# A search among crystals that contain magnesium for a chosen effective electron mass

This search aimed to find, among 12 crystals that contain magnesium, one whose effective electron mass came within 0.01 mₑ of 0.35 mₑ. Each candidate was calculated in turn with PBEsol using the unnamed plane-wave code. For each candidate, the band gap from earlier calculations is collected in the table below.

```json
[
  {"candidate": "Mg2ZnHgTe3S", "structure": "Cm", "band gap (eV)": 0.985},
  {"candidate": "MgCd2HgTe4", "structure": "I-4", "band gap (eV)": 0.672},
  {"candidate": "MgZn3TeS3", "structure": "P3m1", "band gap (eV)": 0.316},
  {"candidate": "Mg6TeS5", "structure": "C2", "band gap (eV)": 2.461},
  {"candidate": "MgCdSi2P4", "structure": "I-4", "band gap (eV)": 1.327},
  {"candidate": "Mg4CdS5", "structure": "R3m", "band gap (eV)": 2.223},
  {"candidate": "MgZnHgTe3", "structure": "C222", "band gap (eV)": 0.712},
  {"candidate": "MgIn4HgS8", "structure": "F-43m", "band gap (eV)": 0.870},
  {"candidate": "MgZnSi2N4", "structure": "Pc", "band gap (eV)": 3.486},
  {"candidate": "SrMgTi2O6", "structure": "Fm-3m", "band gap (eV)": 1.944},
  {"candidate": "MgZn2Te3", "structure": "Imm2", "band gap (eV)": 1.516},
  {"candidate": "Mg3HgTe3S", "structure": "Pmm2", "band gap (eV)": 1.074}
]
```

The choice was guided by earlier results for crystals that contain magnesium, in which a larger band gap mostly went with a larger effective electron mass. Starting with Mg3HgTe3S, the effective electron mass was found to be 0.15 mₑ. The value fell short of the target, and Mg4CdS5, whose band gap of 2.223 eV was larger, was calculated next. It gave 0.24 mₑ. As the result lay below the target, Mg6TeS5 was taken next for its larger band gap of 2.461 eV, and it gave 0.26 mₑ. Since the result was too low, the next candidate was chosen with a larger band gap. This was MgZnSi2N4 (3.486 eV), which gave 0.35 mₑ. It was thus the crystal the search had aimed at, and no further candidates were examined.